Runs with HSE06 in the unnamed code are used to locate the strain along [110] under uniaxial stress at which the minimum direct gap of CaF2 (fluorite) equals 9.726 eV, within 0.001 eV. Structures: relaxed with r2SCAN before these calculations. Runs can be set up at -2, -1, 0, +1 and +2 %. Intermediate settings are not possible.

Initial setting 0 %. Result: 9.719 eV. The value is below the target, and the direction is not yet known. Second run at -2 % gives 9.726 eV. The target was 9.726 eV, and this result is within tolerance. Done.